Which of 12 crystals that contain zinc has a bulk modulus of 59.7 GPa, within 3.0 GPa? We calculate the bulk modulus for one candidate at a time, with MACE-MPA-0 in MACE 0.3.16. The table shows the formation energy for each candidate. These values come from earlier calculations.

\begin{tabular}{lrr}
\hline
candidate & structure & formation energy (eV/atom) \\
\hline
MgZn3Se2S2 & Cmm2 & -0.8899 \\
MgZnCd2S4 & Amm2 & -0.8456 \\
MgZn4CuO6 & P3m1 & -1.5919 \\
ZnCdO2 & P-4m2 & -1.3333 \\
Zn12Te10SeS & P1 & -0.5296 \\
La2ZnGaNi8 & P-6m2 & -0.3766 \\
Zn6CuO7 & Imm2 & -1.4051 \\
SrTaZn4Sb4 & P2/m & -0.0988 \\
ZnGeSnO4 & Pmma & -1.4491 \\
Zn4CdO5 & Imm2 & -1.4703 \\
Mn2ZnCdSe4 & Pm & -0.5494 \\
Sc3Zn2GaO8 & R-3m & -2.7563 \\
\hline
\end{tabular}

We choose the next candidate with a rule from earlier results. For crystals that contain zinc, the bulk modulus is mostly lower when the formation energy is higher.

First we calculate Sc3Zn2GaO8. Its bulk modulus is 162.2 GPa.

The result is too high. A crystal with a higher formation energy should help. We choose MgZn3Se2S2, at −0.8899 eV/atom, and get 59.0 GPa.

This crystal meets the target of 59.7 GPa. The search ends after two runs.